Which biaxial strain in the (0001) plane gives CdS (wurtzite) a maximum zone-centre phonon frequency without LO shift of 286.7 cm⁻¹? The tolerance is 0.6 cm⁻¹. Runs with PBE in Quantum ESPRESSO settle this. Runs are available only at the following settings: -1.5, -0.75, 0, +0.75 and +1.5 %.

The search starts at 0 %. The value there is 280.3 cm⁻¹. This is too low. One run does not show which way to go. A second run at -0.75 % gives 283.2 cm⁻¹.

A straight line through the two latest points reaches the target at roughly -1.66 %. The setting -1.5 % comes closest. The run there gives 286.3 cm⁻¹. The tolerance is met. The search is complete after three runs.